## What pressure gives Co2Pt3Si10 (I4/mmm) the density we want?

At which pressure does the density of Co2Pt3Si10 (I4/mmm) reach 7.613 g/cm³, give or take 0.010 g/cm³? Calculations with r2SCAN in VASP can answer that. Runs are possible at 0, 1.5, 3, 4.5 and 6 GPa, and at no other settings.

At 0 GPa, the first calculation comes out at 7.547 g/cm³. The value so far is too low. Since pressure raises the density, the next setting to try is 1.5 GPa, which gives 7.609 g/cm³. That is within the tolerance, so the search ends here after two runs.